Using VASP 6.6.1 with PBE, several runs were made to find the strain along [110] under uniaxial stress at which LaMn2Si2 (I4/mmm) has a volume per atom of 17.463 Å³, allowing a difference of 0.020 Å³. It should be kept in mind that runs are possible only at 0, +1.5, +3 and +4.5 %.

The search starts at 0 %, where the result is 17.095 Å³.
The current result is too low. From physics it is known that stretching a crystal usually gives it more volume. Following this, the next run used +3 % and gave 17.341 Å³.
From the last two runs, a straight line would reach the target near +4.5 %. Since the nearest available setting is +4.5 %, the next run uses it and gives 17.472 Å³.
This result is close enough to the target of 17.463 Å³, and the search stops after three runs.